This section searches 9 films that contain gallium for an ionisation energy of 6.28 eV within 0.08 eV, calculating one candidate after another with PBE in GPAW. All calculations use structures previously relaxed with PBEsol.

Earlier calculations give the following values of band gap for the candidates.

| candidate | crystal structure | film | band gap (eV) |
|---|---|---|---|
| GaTlAsP(11-20) | P3m1 | 10.2 Å | 0.65 |
| GaN(001) | rock salt | 12.7 Å | 0.27 |
| GaNO4(100) | I-4 | 6.8 Å | 2.50 |
| GaInSbP(11-20) | P3m1 | 8.4 Å | 0.97 |
| ZnGa2S4(101) | I-42m | 18.6 Å | 1.95 |
| GaInSb2(11-20) | P3m1 | 11.1 Å | 0.86 |
| Al2GaSb3(11-20) | P3m1 | 4.3 Å | 1.35 |
| ScGa2InO6(10-10) | P-3m1 | 8.6 Å | 1.88 |
| Sc2GaN3(001) | I4/mmm | 6.6 Å | 0.97 |

Rule from earlier results, limited to films that contain gallium: a larger band gap mostly goes with a higher ionisation energy. This rule guides the choice.

1. GaNO4(100) is calculated first. Its ionisation energy is 6.80 eV.
2. The value is above the target, which calls for a smaller band gap. ZnGa2S4(101), at 1.95 eV, gives 6.27 eV.

With 6.27 eV, ZnGa2S4(101) meets the target of 6.28 eV after two runs.